### The maximum zone-centre phonon frequency without LO shift of crystals of space group P-4m2 and the choice of a candidate

Among 10 crystals of space group P-4m2, one with a maximum zone-centre phonon frequency without LO shift of 440.70 cm⁻¹ to within 7.00 cm⁻¹ is sought. Each candidate in turn is calculated with Stillinger-Weber in LAMMPS 22 Jul 2025.

For each candidate the bulk modulus is already known from earlier work of this kind and appears in the table that follows.

| candidate | bulk modulus (GPa) |
|---|---|
| ZnHgTeS | 67 |
| Hg6Te5S | 46 |
| Zn2TeSe | 75 |
| CdZnS2 | 74 |
| ZnHgS2 | 77 |
| ZnCdSe2 | 59 |
| HgCdTe2 | 42 |
| Cd6Te5S | 45 |
| ZnCd2HgS4 | 69 |
| HgZnTe2 | 47 |

Previous results for crystals of space group P-4m2 show bulk modulus and maximum zone-centre phonon frequency without LO shift rising mostly together, those with a higher bulk modulus having a higher maximum zone-centre phonon frequency without LO shift. This guides the selection.

First, Zn2TeSe is calculated. Its maximum zone-centre phonon frequency without LO shift comes out as 313.55 cm⁻¹. Since the value is too low, ZnHgS2 is chosen next for its higher bulk modulus of 77 GPa. It yields 441.59 cm⁻¹. The value matches 440.70 cm⁻¹ within the tolerance, so this is the crystal sought.